Goal: a maximum zone-centre phonon frequency without LO shift of 235.02 cm⁻¹ for CoCuAgSn (Pmmm), within 0.70 cm⁻¹, set by shear strain between [010] and [100]. All runs are SG4 calculations in VASP. Permitted settings for the runs are 0, +1.5, +3 and +4.5 %. Intermediate values are not available.

The search begins at 0 %, with a result of 220.52 cm⁻¹. The opening run at the end of the available range fell short of the target. With one side excluded, +3 % is tried next. It gives 227.78 cm⁻¹. The step moved toward the target but fell short, so +4.5 % is next: 235.19 cm⁻¹. The search ends at +4.5 %: 235.19 cm⁻¹ meets 235.02 cm⁻¹, after three runs.